The search covers 9 crystals that contain hafnium. The goal is a volume per atom of 38.736 Å³, within 0.800 Å³. One by one, candidates get a PET-OMat-S calculation in UPET.

The mean atomic mass of every candidate is already known. The table lists it.

```json
[
  {"candidate": "Hf4AlInC2 (P-6m2)", "mean atomic mass (u)": 109.97},
  {"candidate": "Hf4GaN3 (P6_3/mmc)", "mean atomic mass (u)": 103.21},
  {"candidate": "Rb2HfCl6 (Fm-3m)", "mean atomic mass (u)": 62.46},
  {"candidate": "Ba2HfTe4 (I4/mmm)", "mean atomic mass (u)": 137.65},
  {"candidate": "Hf2Sn2PI (P4mm)", "mean atomic mass (u)": 125.38},
  {"candidate": "Hf2Ti3W3Si8 (Pmm2)", "mean atomic mass (u)": 79.80},
  {"candidate": "Hf3Ti2N5 (R-3m)", "mean atomic mass (u)": 70.12},
  {"candidate": "Hf3V2CN4 (R-3m)", "mean atomic mass (u)": 70.54},
  {"candidate": "HfTa2Nb2N5 (I4mm)", "mean atomic mass (u)": 79.62}
]
```

Among crystals that contain hafnium, a higher mean atomic mass mostly goes with a larger volume per atom, according to earlier results. The search uses this to pick the next candidate. First up is HfTa2Nb2N5, with a volume per atom of 11.127 Å³. That is too low. So the next crystal should have a higher mean atomic mass. We pick Ba2HfTe4, with 137.65 u. It gives 38.945 Å³. This is the crystal the search was looking for.